At what strain along [1-100] under uniaxial stress does the volume per atom of SiC (R3m) come to 10.41 Å³, within 0.01 Å³? Calculations with Tersoff in LAMMPS 22 Jul 2025 answer this. The runs are restricted to -1.5, -0.75, 0, +0.75 and +1.5 %.

The search starts at 0 %, with 10.36 Å³. The result is too low, and because stretching a crystal usually gives it more volume, the correction points toward +0.75 %. The run there gives 10.41 Å³. This meets the target within the tolerance and concludes the search.